Question: which of 12 crystals of four elements reaches a shear modulus of 52.8 GPa, within 4.0 GPa? Candidates are taken one by one and calculated with r2SCAN+rVV10 in the unnamed code. The volume per atom of each candidate is known from earlier calculations:

```
candidate            volume per atom (Å³)
CrAlCdS4 (Imma)                      19.3
YAlInN3 (P3m1)                       11.8
ScAlGa2O6 (P-6m2)                    10.5
HfAl2SnO6 (P4/mmm)                   10.0
ZrGePb2O6 (Amm2)                     13.5
InGe2BiS5 (P3m1)                     22.6
AlGaSbAs (R3m)                       25.6
Al2Ga3InN6 (P31m)                    11.6
In4TeSe2S (P3m1)                     30.1
LuSc3Au4Sn4 (P-43m)                  22.6
Sr2CuTeO6 (I4/m)                     12.4
Mg2ZrTiO6 (P4/mmm)                   12.3
```

In previous results for crystals of four elements, the shear modulus is mostly lower when the volume per atom is larger. That trend guides which candidate to try.

1. For AlGaSbAs, the first candidate, the result is 39.1 GPa.
2. The result is too low. We move to a crystal with a smaller volume per atom, InGe2BiS5 (22.6 Å³), which gives 16.0 GPa.
3. InGe2BiS5 does not follow the rule of thumb: its result is further from the target. Other factors besides volume per atom play a part, so we go on. Since the value lies below the target, we take ZrGePb2O6, whose volume per atom is smaller at 13.5 Å³. Its result is 48.8 GPa.

That matches the target 52.8 GPa within the tolerance, and the search ends after three runs.